Here we search 11 platinum-doped crystals for one with a substitution energy of 1.0 eV, with a tolerance of 0.1 eV. Each step is an r2SCAN calculation in the unnamed code for a single candidate.

Before we start, it helps to look at the distance to the site's neighbours of each candidate, which is known from earlier calculations.

| candidate | crystal structure | defect | mean distance to neighbours (Å) |
|---|---|---|---|
| VIr3 | Cu3Au type | Pt-doped, cell of 32 atoms | 2.7129 |
| ZnSnP2 | I-42d | Pt-doped, cell of 40 atoms | 2.3185 |
| CuSbS2 | Pnma | Pt-doped, cell of 32 atoms | 2.4833 |
| Hf2Cu | I4/mmm | Pt-doped, −0.8% biaxial strain in the (001) plane, cell of 27 atoms | 2.9266 |
| LaInCu2 | Heusler | Pt-doped, cell of 32 atoms | 2.9855 |
| CaAl8Au4Si | P4mm | Pt-doped, cell of 28 atoms | 2.4946 |
| LaNi2 | cubic Laves | Pt-doped, cell of 24 atoms | 2.6484 |
| BaNiO2 | Cmcm | Pt-doped, cell of 32 atoms | 2.0404 |
| ThPd | Pnma | Pt-doped, cell of 32 atoms | 3.0517 |
| Os | hcp | Pt-doped, cell of 36 atoms | 2.7336 |
| PbTiO3 | P4mm | Pt-doped, cell of 30 atoms | 1.9966 |

Earlier results for platinum-doped crystals show that those with a larger distance to the site's neighbours mostly have a lower substitution energy. We can use this to guide our choice.

We start with Pt-doped Os. The calculation gives 0.4 eV. Too low. The next candidate should have a smaller distance to the site's neighbours, so we take Pt-doped LaNi2, at 2.6484 Å, and get -1.5 eV. With Pt-doped LaNi2, the search moved away from the target despite the rule of thumb. The distance to the site's neighbours does not decide everything, and we continue. Since the value falls short, we look for a smaller distance to the site's neighbours. Pt-doped ZnSnP2 has 2.3185 Å, and its result is 1.2 eV. Too high. The next candidate should have a larger distance to the site's neighbours, so we take Pt-doped CuSbS2, at 2.4833 Å, and get 1.1 eV. We are now close enough to the target of 1.0 eV, and this crystal is the one we wanted.